## Finding a crystal with a given Debye temperature among crystals that contain nickel

Take 14 crystals that contain nickel. We look for a Debye temperature of 318.43 K, with a tolerance of 9.00 K. We calculate one crystal after another with MACE-MPA-0 in MACE 0.3.16. One thing is known in advance: the mean atomic mass. This table gives it for each candidate.

| candidate | mean atomic mass (u) |
|---|---|
| Co2NiPtSi8 (C2/m) | 50 |
| Ni12PdPt2 (C2/m) | 80 |
| CoNiPd2Si4 (Pm) | 55 |
| Ni3Bi4 (C2/m) | 145 |
| Ni2PdPt (Cmmm) | 105 |
| ZrHf2NiSi4 (Pm) | 77 |
| Co6NiRh (Pmm2) | 64 |
| FeCo2Ni3 (P4mm) | 58 |
| NiPd3 (C2/c) | 94 |
| Ni2TeO6 (P4_2/mnm) | 38 |
| Ni2SiGe (Pmc2_1) | 55 |
| VCo3Ni2SiGe2 (Pm) | 58 |
| ZrNiSi2 (Pmc2_1) | 52 |
| InNi2 (C2/m) | 77 |

Earlier results give us a hint for crystals that contain nickel. Those with a higher mean atomic mass mostly have a lower Debye temperature. We let this guide the choice.

First up is VCo3Ni2SiGe2, which gives 370.22 K. That is too high. So we want a crystal whose mean atomic mass is higher. We take ZrHf2NiSi4, with a mean atomic mass of 77 u. It gives 357.77 K. Use the last two results for a linear estimate. It gives a mean atomic mass near 137 u. The best match left is Ni3Bi4, at 145 u, which gives 172.70 K. The last two results define a straight line. That line reaches the target near a mean atomic mass of 91 u. So we take NiPd3, at 94 u, and get 313.64 K. This is close enough to 318.43 K. So this crystal is the one we wanted.